**Screening crystals of two elements by minimum direct gap**

We want a crystal with a minimum direct gap of 0.82 eV, within 0.05 eV, from a list of 11 crystals of two elements. Method: PBE+D3(BJ), program: unnamed code, one candidate per run. The table below gives the volume per atom of each candidate, taken from earlier calculations.

| candidate | structure | volume per atom (Å³) |
|---|---|---|
| InP | R-3m | 25.7 |
| MoS2 | P6_3/mmc | 17.3 |
| TiO2 | fluorite | 9.2 |
| SnS2 | Fd-3m | 23.1 |
| SeS2 | C2 | 23.7 |
| GaS | P6_3/mmc | 21.6 |
| InS | C2/m | 23.0 |
| Sc2O3 | Fdd2 | 11.1 |
| GaSe | R3m | 24.4 |
| NiO2 | Fd-3m | 10.3 |
| InTe | P6_3/mmc | 35.4 |

Among crystals of two elements, a larger volume per atom mostly goes with a smaller minimum direct gap in earlier results. We use that to guide the choice.

InS goes first and gives 1.41 eV. Too high, so we chose InP, with a larger volume per atom of 25.7 Å³. It gives 0.63 eV. Drawing a straight line through the two latest points suggests a volume per atom near 25.0 Å³. So next is GaSe (24.4 Å³): 0.80 eV. This is the crystal we were looking for, found after three runs.